One of 14 crystals that contain boron with a volume per atom of 19.41 Å³, within a tolerance of 0.80 Å³, is sought. The candidates are calculated in turn with PBEsol, using SIESTA.

Values of the mean atomic mass, known beforehand for every candidate, are collected in the following table.

| candidate | structure | mean atomic mass (u) |
|---|---|---|
| La3InB | Pm-3m | 108.47 |
| In3BP4 | P-43m | 59.90 |
| AgGeBO4 | I-4 | 36.47 |
| LaB5C | P4mm | 29.28 |
| GaB2N3 | Imm2 | 22.23 |
| Ga2B2Sb3As | Pm | 75.16 |
| Sc2InBN4 | P4/mmm | 33.95 |
| B3SbP2 | Imm2 | 36.02 |
| VBS4 | I-4 | 31.67 |
| InBAsP | Pmm2 | 57.88 |
| BSbN2 | R3m | 40.15 |
| FeCoNi2B2 | Fmm2 | 42.30 |
| MgB2 | P6/mmm | 15.31 |
| Al2GaIn4BSb8 | Cm | 97.99 |

The selection makes use of the observation, from earlier results for crystals that contain boron, that a higher mean atomic mass is mostly accompanied by a larger volume per atom.

For the first candidate, Sc2InBN4, the calculation gives 11.16 Å³. The value is too low. The next candidate is therefore In3BP4, whose mean atomic mass is higher, at 59.90 u, and for which 21.49 Å³ is obtained. If the last two results are joined by a straight line, the target corresponds to a mean atomic mass of about 54.67 u. Among the remaining crystals, InBAsP, at 57.88 u, lies nearest. It yields 19.01 Å³. This crystal is therefore the one that was sought, and the search ends.